For LiSbSe2 (Cm), I look for the biaxial strain in the (001) plane at which the volume per atom comes to 21.8 Å³, within 0.1 Å³, using LDA in VASP 6.6.1. I can run the calculations at -3, -1.5, 0, +1.5 and +3 % and at no other settings.

I start at 0 % and get 22.3 Å³. At this point the result is too high, and stretching a crystal usually gives it more volume. That points to −1.5 %, and the run there gives 21.8 Å³. That result is close enough to 21.8 Å³, and the search ends after two runs.